## LaH2 (fluorite): the pressure needed for a wanted density

The aim is to find the pressure at which LaH2 (fluorite) has a density of 6.033 g/cm³, to within 0.040 g/cm³. I use PBEsol in SIESTA 5.4.2. I can run calculations only at the following settings: 0, 2.5, 5 and 10 GPa.

Run one, at 0 GPa: 5.333 g/cm³. Result so far: too low. It is known that pressure raises the density, which points to 2.5 GPa. That run gives 5.532 g/cm³.

The linear estimate from the last two runs is about 8.8 GPa. I run the closest setting, 10 GPa, and get 6.039 g/cm³. That is within the tolerance, so the search ends here.

I summarise all of these runs in the following table, in the order made.

| pressure (GPa) | density (g/cm³) |
|---|---|
| 0 | 5.333 |
| 2.5 | 5.532 |
| 10 | 6.039 |